Using Quantum ESPRESSO with PBEsol, we search for the biaxial strain in the (001) plane at which TiMoN2 (Imm2) reaches a longitudinal speed of sound of 10.00 km/s, within 0.02 km/s. Calculations are available only at the following settings: -2.4, -1.6, -0.8 and 0 %.

Our starting point is 0 %, which gives 9.56 km/s. Since the first run already sat at one end of the range of settings and its value was too low, the remaining candidates all lie on one side of it. Of these, -1.6 % comes next, and it gives 9.84 km/s.

A linear estimate from the last two runs puts the target at about -2.51 %. The nearest setting we can use is -2.4 %, and it gives 9.99 km/s. At -2.4 % we obtain 9.99 km/s, which meets the target. In total the search needed three runs.